LaFe2P2 (I4/mmm): biaxial strain in the (001) plane required for a given volume per atom

For LaFe2P2 (I4/mmm), the volume per atom is to be brought to 15.609 Å³, within 0.007 Å³, by choice of biaxial strain in the (001) plane. Each run is a calculation with MACE-MPA-0 in MACE. Runs can be carried out at -1.6, -0.8, 0, +0.8 and +1.6 % and at no other setting.

Starting at +0.8 % gives 15.679 Å³.

The last result is too high, and stretching a crystal usually gives it more volume. Accordingly, 0 % is tried next. It yields 15.635 Å³.

Fitting a straight line to the last two runs gives roughly −0.47 %. The closest setting is −0.8 %, where the value is 15.605 Å³.

The result lies within the tolerance, and the search stops here, after three runs.